A target electron affinity among single layers that contain sulfur

Among 11 single layers that contain sulfur, the task is to identify a crystal whose electron affinity equals 4.988 eV within 0.100 eV. Each candidate in turn is calculated with HSE03 in VASP. The crystal structures were not relaxed with the method used for the properties but, in a preceding step, with PBE. Earlier calculations provide the band gap of each candidate, and the table below summarises them.

| candidate | band gap (eV) |
|---|---|
| CrCoS2Br2 | 1.20 |
| HfSeS | 1.23 |
| ZrTiSnS6 | 1.14 |
| ZrSn2S6 | 1.58 |
| ZrTiPtS6 | 1.53 |
| TiSnS4 | 0.58 |
| GaS | 3.05 |
| HfSnS4 | 0.98 |
| Sn2SeS | 1.48 |
| HfSn3SeS7 | 1.28 |
| MoS3 | 1.80 |

Among single layers that contain sulfur, earlier results show that those with a larger band gap mostly have a smaller electron affinity. This trend guided the choice of candidates.

1. The search begins with CrCoS2Br2, for which the calculation gives 5.427 eV.
2. Since the result lies above the target, the next candidate should have a larger band gap. This is Sn2SeS, with 1.48 eV, and its calculation gives 3.177 eV.
3. The last two results define a straight line that reaches the target at a band gap of about 1.25 eV. Of the candidates not yet calculated, HfSeS (1.23 eV) is closest, and its result is 5.020 eV.

This crystal therefore meets the target of 4.988 eV, and no further candidates need to be examined.